### The volume per atom of YScO3 (P6_3/mmc) as a function of biaxial strain in the (10-10) plane

The aim of this series is to determine at which biaxial strain in the (10-10) plane the volume per atom of YScO3 (P6_3/mmc) reaches 13.300 Å³, within 0.030 Å³. Calculations with PET-MAD-S 1.6 in UPET 0.3.1 are used to answer this. Calculations can be carried out only at the following settings: -1.2, 0, +1.2 and +2.4 %.

The initial run was made at +2.4 % and produced 13.841 Å³. It is established that stretching a crystal usually gives it more volume. Given that the value so far is too high, the next setting to examine is +1.2 %, and its result is 13.671 Å³. On a straight-line estimate through the last two results, the target lies at about -1.4 %. The next run was therefore made at -1.2 %, the nearest possible setting, and gave 13.318 Å³. The result is within the tolerance, so no further runs are required.